### Searching point defects in crystals that contain tungsten for a target change in volume per atom

Can one of 11 point defects in crystals that contain tungsten reach a change in volume per atom of 2.378 %? A match within 0.080 % counts. We test candidates one after another with PBE+D3(BJ), run in VASP 6.6.1. For each candidate, the distance to the site's neighbours comes from earlier calculations. They are listed here.

| candidate | crystal structure | defect | mean distance to neighbours (Å) |
|---|---|---|---|
| WMo3Se4S4 | R3m | Sb-doped, cell of 24 atoms | 2.74 |
| NbWSe3S | Pm | 16.7% Cl | 2.49 |
| NbWMo2Se8 | P3m1 | 16.7% Al | 2.58 |
| NbWTe2Se2 | P3m1 | Mo-doped, cell of 24 atoms | 2.64 |
| W2Se3S | Pmn2_1 | 16.7% Sb | 2.83 |
| W3MoSeS7 | P3m1 | Br-doped, cell of 48 atoms | 2.64 |
| WMoSeS3 | P3m1 | Nb-doped, cell of 36 atoms | 2.50 |
| TaReW2Se8 | Pmm2 | V-doped, cell of 24 atoms | 2.50 |
| WSnSe2S2 | P3m1 | Mo-doped, cell of 24 atoms | 2.52 |
| WMo3Te2Se6 | P3m1 | I-doped, cell of 36 atoms | 2.75 |
| WSnSe4 | P-6m2 | V-doped, cell of 24 atoms | 2.48 |

Among point defects in crystals that contain tungsten, a larger distance to the site's neighbours mostly goes with a larger change in volume per atom, according to earlier results. The search uses this to pick the next candidate. First up is Br-doped W3MoSeS7, with a change in volume per atom of 0.093 %. To bring the value up, we need a larger distance to the site's neighbours. W2Se3S with 16.7% Sb has 2.83 Å and gives 2.402 %. That is close enough to 2.378 %. The search among the crystals ends here.